**Finding a crystal with a set band gap among crystals of space group R-3**

I search 10 crystals of space group R-3 for a band gap of 4.257 eV ± 0.100 eV, calculating one candidate after another with B3LYP in VASP 6.6.1. The geometries come from an earlier relaxation with PBEsol.

For guidance, here is the mean atomic mass of each candidate, known beforehand.

```
candidate  mean atomic mass (u)
NaLiN2O6                   15.4
Al2O3                      20.4
CaCdC2O6                   27.3
MgTiBi2O6                  58.6
ZnPtF6                     46.8
MgTiO3                     24.0
NiPtF6                     46.0
ZnSnO3                     46.4
CoPtF6                     46.0
ScGaO3                     32.5
```

Guide for the choice: in earlier results for crystals of space group R-3, crystals with a higher mean atomic mass have mostly had a smaller band gap.

1. The first candidate is CaCdC2O6, and its band gap comes out as 5.839 eV.
2. That is too high, so I turn to a crystal with a higher mean atomic mass: NiPtF6, at 46.0 u. It gives 4.317 eV.

This is the crystal I was looking for, so the search ends here.